Take 11 crystals of two elements. We look for a minimum direct gap of 1.061 eV, with a tolerance of 0.200 eV. We calculate one crystal after another with WC in Elk. The geometries were fixed in advance. They had been relaxed with PBE. Each candidate comes with a known mean atomic mass. The table shows these values.

```
candidate    structure  mean atomic mass (u)
BP            wurtzite                 20.89
BaH2          fluorite                 46.45
BP         zinc blende                 20.89
WN2              Fd-3m                 70.62
SnC           wurtzite                 65.36
SiO2          P4_2/mnm                 20.03
AlP        zinc blende                 28.98
LiCl       zinc blende                 21.20
GaN          NiAs type                 41.87
AlAs       zinc blende                 50.95
SiGe              Imm2                 50.36
```

For crystals of two elements, a higher mean atomic mass mostly goes with a smaller minimum direct gap. That is what earlier results show. So it guides which candidate we pick. Take BP (zinc blende) first. It gives 3.382 eV. The value is above the target. Next comes a crystal with a higher mean atomic mass: BaH2, at 46.45 u. Its result is 1.946 eV. A linear estimate from the last two points says the mean atomic mass should be about 62.20 u. The closest remaining candidate is SnC, with 65.36 u. Its result is 0.743 eV. Below target. We go to AlAs, with its lower mean atomic mass of 50.95 u, and get 1.648 eV. Let me write down the range: 50.95 u to 65.36 u. That is where the mean atomic mass of the crystal we want should fall, given the rule and the results so far. Next to it go the untried candidates. None of them fits inside the range. The search closes after four runs, with SnC nearest at 0.743 eV.